At which biaxial strain in the (001) plane does the mean nearest-neighbour distance of GaAlSb2 (P-4m2) come to 2.638 Å, within 0.001 Å? We answer this with LDA calculations in CP2K. Runs are available at 0, +0.75, +1.5 and +2.25 % and at no other setting.

A first calculation at 0 % gives 2.631 Å. The value so far is too low. Since stretching a crystal usually moves its atoms apart, the search moves to +1.5 %, which gives 2.646 Å. A straight line through the two latest points meets the target near +0.70 %. At +0.75 %, the closest available setting, we obtain 2.638 Å. That meets the target of 2.638 Å within the tolerance, and the search stops after three runs.

The table that follows summarizes the runs above, ordered as we make them.

```
strain (%)  mean nearest-neighbour distance (Å)
0                                         2.631
1.5                                       2.646
0.75                                      2.638
```